The task was to find the biaxial strain in the (001) plane at which the band gap of CsPbF3 (cubic perovskite) reached 2.62 eV, within 0.02 eV. This was answered with calculations using WC in SIESTA. Calculations were possible only at -2, -1, 0, +1 and +2 %, so the search was restricted to these settings.

Starting at 0 %, the calculation returned 2.76 eV. This came out too high, but one run alone did not show the direction, so a second run followed at −1 %, giving 2.63 eV. This was close enough to the target, and we stopped the search at that point.